The goal is a Fermi velocity of 6.340 ×10⁵ m/s, with a tolerance of 0.200 ×10⁵ m/s, among 8 crystals that contain lutetium. We work through them one by one with WC calculations in SIESTA 5.4.2.

Earlier calculations give us the mean nearest-neighbour distance for each candidate. They are collected here:

| candidate | structure | mean nearest-neighbour distance (Å) |
|---|---|---|
| LuZrHf2 | Pmm2 | 3.135 |
| LuAg | CsCl type | 3.028 |
| LuS | rock salt | 2.660 |
| LuBi | rock salt | 3.070 |
| LuMg | CsCl type | 3.178 |
| LuH2 | fluorite | 2.144 |
| LuScBiSb | R3m | 2.962 |
| LuB2 | P6/mmm | 2.107 |

The choice is guided by earlier results for crystals that contain lutetium, in which a larger mean nearest-neighbour distance mostly came with a lower Fermi velocity.

So we try LuS first, and the Fermi velocity is 9.897 ×10⁵ m/s.

We're over the target, so the next candidate should have a larger mean nearest-neighbour distance. LuMg has 3.178 Å, and it comes out at 3.480 ×10⁵ m/s.

If we draw a straight line through the last two points, the target sits at a mean nearest-neighbour distance near 2.947 Å. The closest remaining candidate is LuScBiSb, at 2.962 Å, which gives 7.095 ×10⁵ m/s.

A linear estimate from the last two results points to a mean nearest-neighbour distance of roughly 3.007 Å. So we take LuAg, whose mean nearest-neighbour distance is 3.028 Å, and get 6.346 ×10⁵ m/s.

This result falls within the tolerance, which makes this crystal the one being looked for.